Among 11 crystals that contain arsenic, I want one whose density is 10.675 g/cm³, within 0.300 g/cm³. I run r2SCAN in GPAW 26.7.0, one candidate after another. Each candidate with its known mean atomic mass:

\begin{tabular}{lrr}
\hline
candidate & structure & mean atomic mass (u) \\
\hline
AlGa2As3 & Imm2 & 65.2 \\
SnAs & rock salt & 96.8 \\
Al4Bi2SbAs & P-42m & 90.3 \\
CoAs3 & Im-3 & 70.9 \\
GaIn3Sb3As & Pmm2 & 106.8 \\
Al3GaSb3As & Amm2 & 73.9 \\
BAs & zinc blende & 42.9 \\
MgSiAs2 & I-42d & 50.6 \\
Al2GaAsP2 & Imm2 & 43.4 \\
TaWMo2As2P2 & Pm & 96.1 \\
InIrAs & half-Heusler & 127.3 \\
\hline
\end{tabular}

I rely on a trend seen in earlier results for crystals that contain arsenic: a higher mean atomic mass usually means a higher density.

Starting with SnAs: 6.785 g/cm³. That is below the target. Next is InIrAs, with a higher mean atomic mass of 127.3 u. Result: 10.752 g/cm³. That matches 10.675 g/cm³, so the search ends here.